We have 12 crystals of four elements and want one whose elastic constant C44 is 45 GPa, give or take 2 GPa. The elastic constant C44 is calculated with SevenNet 0.13.0 at the SevenNet-l3i5 level, one crystal at a time.

Before we begin, it helps to look at the volume per atom of each candidate, known from earlier calculations.

```
candidate   structure  volume per atom (Å³)
Ba3TaPb2O9     P4/mmm                 16.16
AlGaIn2Se6      P-6m2                 25.61
Cs2TiI3Br3        R3m                 42.03
In2Pd3PCl         R3m                 19.35
GdPdRuSi2       I-4m2                 17.06
ScGaBi2O6          R3                 13.19
MgScHC         P4/mmm                 11.50
Li2NbVS6          R-3                 17.84
Li3VTe3S          R3m                 29.85
HfZnIn2O6         R-3                 12.98
Mg3Cd3SeS5       P3m1                 25.29
Y2TiAlO6       P4/mmm                 11.01
```

Earlier results for crystals of four elements show that those with a larger volume per atom mostly have a lower elastic constant C44. We use this to guide our choice.

We start with Ba3TaPb2O9, whose elastic constant C44 comes out as 53 GPa. Since the value is too high, we look for a larger volume per atom. In2Pd3PCl has 19.35 Å³, and its result is 15 GPa. A straight line through the last two results puts the target at a volume per atom of about 16.83 Å³. Of the crystals left, GdPdRuSi2 comes nearest, with 17.06 Å³, and it gives 47 GPa. This lies within the tolerance, so we have found our crystal after three runs.